Runs with PBEsol in GPAW are used to find the shear strain between [110] and [001] at which the c-axis lattice thermal conductivity at 300 K of B2SbP (P-4m2) equals 131.8 W/(m K) within 0.5 W/(m K). Calculations are available only at the following settings: 0, +1.12, +2.25 and +3.38 %.

The first run, at 0 %, gives 141.8 W/(m K). Starting at an extreme setting gave a value above the target. The remaining candidates therefore all lie on one side, and +2.25 % is tried next. The result is 134.2 W/(m K). A straight line through the last two runs reaches the target at about +3.0 %. The nearest available setting is +3.38 %, which gives 131.6 W/(m K). The search is complete, since the result now meets the target of 131.8 W/(m K) within the tolerance. It used three runs.